### Which of the crystals that contain aluminium has the required transverse speed of sound?

Worked exercise: from a list of 9 crystals that contain aluminium, identify one with a transverse speed of sound of 2.9 km/s, give or take 0.1 km/s. The calculations use r2SCAN in GPAW and are done one by one.

We start from the following table, which gives the known mean atomic mass of each candidate.

```
candidate       structure  mean atomic mass (u)
AlInP2              P-4m2                  50.9
AlIn3P4             P-43m                  61.9
GaAlSb2               R3m                  85.1
AlGa3SbAs3            R3m                  72.8
Al3SbP2              P3m1                  44.1
Al2GaCd3As3Se3         Cm                  76.9
AlInAs2              P3m1                  72.9
Cs2AlGaS4              C2                  61.3
AlN             NiAs type                  20.5
```

Among crystals that contain aluminium, a higher mean atomic mass has mostly gone with a lower transverse speed of sound in earlier results, and this guides which candidate to try. We begin with AlN, and its transverse speed of sound is found to be 7.0 km/s. To bring the value down, we move to AlInAs2, whose mean atomic mass of 72.9 u is higher. Its result is 2.7 km/s. A straight line through the last two results puts the target at a mean atomic mass of about 70.5 u. Of the candidates left, AlGa3SbAs3 (72.8 u) comes nearest, and it gives 2.9 km/s. This is the crystal we were looking for, so the search ends here.